## Control of volume per atom in Ba2TiSnO6 (Fm-3m) by strain along [110] under uniaxial stress

At which strain along [110] under uniaxial stress does the volume per atom of Ba2TiSnO6 (Fm-3m) come to 13.34 Å³, within 0.01 Å³? Calculations with r2SCAN, performed in VASP 6.6.1, are used to answer this. Only the following settings can be evaluated: -4.5, -3, -1.5 and 0 %.

The starting point is 0 %. The result there is 13.44 Å³. The value so far is too high. Since stretching a crystal usually gives it more volume, the next run uses -1.5 %, which gives 13.34 Å³. The result agrees with the target of 13.34 Å³ within the tolerance, so no further runs are needed.